**Locating a crystal with a chosen Fermi velocity among crystals with the rock-salt structure**

We look for a crystal among 11 crystals with the rock-salt structure whose Fermi velocity is 9.587 ×10⁵ m/s, to within 0.200 ×10⁵ m/s. Each candidate is calculated separately with PBEsol, using the unnamed code. The following table gives the known mean atomic mass of the candidates.

| candidate | mean atomic mass (u) |
|---|---|
| LuS | 103.52 |
| HfN | 96.25 |
| NiSi | 43.39 |
| ScC | 28.48 |
| TiN | 30.94 |
| GaSb | 95.74 |
| PdSe | 92.70 |
| TiSi | 37.98 |
| LaS | 85.48 |
| ZnTe | 96.49 |
| MnS | 43.50 |

To guide the choice, we rely on a trend seen in earlier results for crystals with the rock-salt structure: where the mean atomic mass is higher, the Fermi velocity is mostly higher as well.

We begin with TiSi. Result: 3.510 ×10⁵ m/s.

Too low. The next candidate should have a higher mean atomic mass, so we take LuS, whose mean atomic mass is 103.52 u. Result: 9.639 ×10⁵ m/s.

That meets the target of 9.587 ×10⁵ m/s, so the search stops with this crystal.